# Ag (fcc): the share of Ag replaced by Pd needed for a target Debye temperature

At which share of Ag replaced by Pd does the Debye temperature of Ag (fcc) reach 240.89 K, within 3.00 K? EAM calculations in LAMMPS answer this. The accessible settings are limited to 0, 25, 50, 75 and 100 %.

The first run, at 50 %, gives 251.43 K. Above the target, and with one run the way to go is unclear. The run at 100 % gives 278.28 K. The linear estimate from the last two runs is about 30 %. The closest setting available is 25 %, which gives 241.70 K. This is within the tolerance, so the search ends.